This brief looks among 14 chlorine-doped crystals for one with a substitution energy of 0.9 eV, with a tolerance of 0.2 eV. Runs use r2SCAN in the unnamed plane-wave code, one candidate at a time.

I start from the distances to the site's neighbours of the candidates, which earlier calculations provide:

```
candidate	crystal structure	defect	mean distance to neighbours (Å)
In2CO	P3m1	Cl-doped, cell of 36 atoms	2.6943
Sn3Se5S	–	Cl-doped, sheet, cell of 27 atoms	2.8120
BiSbTeSe2	–	Cl-doped, sheet, cell of 35 atoms	3.3244
NbS	NiAs type	Cl-doped, cell of 36 atoms	2.7270
Ti7WC4	R3m	Cl-doped, cell of 24 atoms	2.2997
TaWO4	P-42_1m	Cl-doped, cell of 24 atoms	2.4100
PdTe	NiAs type	Cl-doped, cell of 32 atoms	2.8986
Sn3PbTe4	Cmmm	Cl-doped, cell of 32 atoms	3.2287
Pd3Se4	I4_1/amd	Cl-doped, cell of 28 atoms	2.6116
La2CuO4	I4/mmm	Cl-doped, cell of 35 atoms	2.6899
NbAlO4	Pbcn	Cl-doped, cell of 48 atoms	2.3663
Al4SeC2S	I-4	Cl-doped, cell of 64 atoms	2.5712
Zn2CdS3	I-4m2	Cl-doped, cell of 30 atoms	2.6420
Zn3Cd3TeSe5	P3m1	Cl-doped, cell of 36 atoms	2.8582
```

For chlorine-doped crystals, earlier results show distance to the site's neighbours and substitution energy mostly moving in opposite directions: a larger distance to the site's neighbours usually means a lower substitution energy. I pick candidates accordingly.

The first candidate is Cl-doped NbS, and its substitution energy comes out as 1.7 eV.

That is too high, so I turn to a crystal with a larger distance to the site's neighbours: Cl-doped Zn3Cd3TeSe5, at 2.8582 Å. It gives 1.0 eV.

It matches the target of 0.9 eV, and I stop after two runs.